The uniaxial stress of Hf2NbO6 (P-3m1) depends on the strain along [1-100] under uniaxial stress. We look for the setting that gives -3.54 GPa, within 0.30 GPa. Each run uses PET-OMAD-S in UPET. The runs exist for -1.5, -0.75, +0.75 and +1.5 %, and for no other settings.

The first run, at +0.75 %, gives 1.81 GPa.
Physics points the way here: more stretching needs more tensile stress. With the value too high, we pick -1.5 %. The result is -3.40 GPa.
This is close enough. We end the search here.